For Pb4TeSeS2 (P2/m), which biaxial strain in the (001) plane brings the volume per atom to 29.36 Å³? We accept a result within 0.02 Å³. Calculations are done with PET-MAD-S 1.6, using UPET. The setting is limited to a fixed set. It can take -1.5, -1, -0.5 and 0 %, and nothing in between.

First run: 0 %. Result: 29.50 Å³. So far the value is too high. Physics helps here: stretching a crystal usually gives it more volume. The next run therefore uses -0.5 % and gives 29.37 Å³. The tolerance is met, and no further run is needed.